### Tuning the volume per atom of AgBr (zinc blende) through the share of Ag replaced by Cu

At what share of Ag replaced by Cu does the volume per atom of AgBr (zinc blende) reach 28.741 Å³, within 0.400 Å³? Calculations with PBEsol in VASP answer the question. The calculations could be run only at 0, 25, 50, 75 and 100 %.

The first run, at 100 %, gives 21.824 Å³.
The first run sat at one end of the range of settings, and its result came out too low. That leaves settings on one side only. The next run, at 50 %, gives 25.062 Å³.
The value moved toward the target but did not reach it. The next run, at 0 %, goes further. It gives 28.890 Å³.
This meets the target closely enough, and the search ends.
Between the runs, an interpolation puts exactly 28.741 Å³ at about 1.9 %.